Matching a target density within a set of crystals with the rock-salt structure

Which of 16 crystals with the rock-salt structure has a density of 6.809 g/cm³, within 0.200 g/cm³? Candidates were calculated one after another with PBE0 in the unnamed plane-wave code.

Each candidate's mean atomic mass, known in advance, appears in the table below.

```
candidate  mean atomic mass (u)
SnO                          67
CdSe                         96
PbSe                        143
SiC                          20
CsH                          67
BeTe                         68
GaAs                         72
PbS                         120
RbH                          43
NaI                          75
CaO                          28
RbBr                         83
PbTe                        167
KCl                          37
KBr                          60
KI                           83
```

The choice of the next candidate was based on earlier results for crystals with the rock-salt structure, in which a higher mean atomic mass mostly accompanies a higher density.

1. Starting with CsH, we obtain a density of 3.432 g/cm³.
2. Being too low, the value calls for a higher mean atomic mass. For PbSe, with 143 u, the result is 8.073 g/cm³.
3. Following the linear estimate of about 122 u for the mean atomic mass, the next candidate was PbS (120 u), which yields 7.452 g/cm³.
4. From the last two results, a straight line meets the target at a mean atomic mass of roughly 96 u. Among those left, CdSe is nearest with 96 u, and its result is 6.879 g/cm³.

Accordingly, this is the crystal being sought, found after four runs.